Among 10 crystals of space group P3m1, we look for one with a bulk modulus of 81.0 GPa, to within 3.0 GPa. Each candidate is calculated in turn, with PET-OMAD-S in UPET. Here is the volume per atom for each candidate, taken from earlier calculations.

```
candidate   volume per atom (Å³)
Zn2BeS3                   17.531
BaGaSiH                   19.997
Si5Ge2SnC4                14.247
Cd2Hg2SeS3                25.859
Ga2BSb3                   24.682
Cd2HgSe3                  28.359
NbVCN                      9.842
AlAgS2                    17.873
AlGaInSb3                 30.661
MgCd2S3                   23.994
```

Earlier results give a guide for crystals of space group P3m1: when the volume per atom is larger, the bulk modulus is mostly lower.

1. We begin with Ga2BSb3, which gives 60.0 GPa.
2. Since the result is below the target, we pick MgCd2S3, with a smaller volume per atom of 23.994 Å³. Result: 58.3 GPa.
3. This goes against the rule of thumb: MgCd2S3 takes us further from the target. The volume per atom is only part of the story, so we keep looking. Since the result is below the target, we pick BaGaSiH, with a smaller volume per atom of 19.997 Å³. Result: 49.3 GPa.
4. Contrary to the tendency, the result for BaGaSiH moves away from the target. Other factors besides the volume per atom matter, and we go on. Since the result is below the target, we pick Zn2BeS3, with a smaller volume per atom of 17.531 Å³. Result: 81.0 GPa.

That is within the tolerance, so the search is over.